Searching crystals of four elements for a chosen Young's modulus

Calculations with MACE-MPA-0 in MACE search 8 crystals of four elements for a Young's modulus of 198.65 GPa, within 5.00 GPa, one candidate at a time.

The following table reports the volume per atom of each candidate as known from earlier calculations.

```
candidate	structure	volume per atom (Å³)
ZrNiPtSi2	I-4m2	14.8
Ti2NiPtSn2	R3m	18.9
Zn8SeS6O	F-43m	19.5
ZrZnB2O6	R-3	10.3
Al6GaAs6P	R3m	23.0
Al3Ga2Sb2As3	R3m	25.9
LaLuAl2O6	P4/mmm	10.5
TiNi4SiO8	F-43m	10.1
```

The search draws on a trend among crystals of four elements: in earlier results, those with a larger volume per atom mostly show a lower Young's modulus.

First in line is LaLuAl2O6, with a calculated Young's modulus of 304.94 GPa. To bring the result down, the next candidate is Ti2NiPtSn2, whose volume per atom of 18.9 Å³ is larger. It gives 140.70 GPa. A straight line through the last two results puts the target at a volume per atom of about 15.9 Å³. Of the candidates left, ZrNiPtSi2 comes nearest with 14.8 Å³, and it gives 196.33 GPa. This matches the target of 198.65 GPa, and the search stops after three runs.